# Finding the crystal among crystals of space group C2/m that contain sulfur with the wanted volume per atom

The aim here is to find, among 13 crystals of space group C2/m that contain sulfur, one with a volume per atom of 18.693 Å³ to within 0.400 Å³. Each candidate gets its own PET-OMAD-S calculation in UPET, one after the other.

For guidance we have the mean atomic mass of all candidates, as follows:

| candidate | mean atomic mass (u) |
|---|---|
| Pb6Te2SeS3 | 139.5 |
| Na3YIn2S6 | 48.3 |
| GeSn3Se2S6 | 64.9 |
| Ge4Te2SeS | 82.1 |
| AlGa2Cu3S6 | 45.8 |
| Na3Lu2YS6 | 58.3 |
| Pb7SeS6 | 123.0 |
| Tl2BiSbS4 | 108.5 |
| CoMo2S4 | 54.2 |
| Pb4Te2SeS | 149.4 |
| ScTaPb2S6 | 83.3 |
| Sn4Te2SeS | 105.1 |
| Cd3Pb9Te6Se4S2 | 139.5 |

For crystals of space group C2/m that contain sulfur, past results suggest that a larger volume per atom usually comes with a higher mean atomic mass. We pick candidates with that in mind. The search opens with GeSn3Se2S6. Its volume per atom is 22.696 Å³. The value is too high, so we went for AlGa2Cu3S6, which has a lower mean atomic mass of 45.8 u. It gives 18.694 Å³. This is the one we were looking for, found after two runs.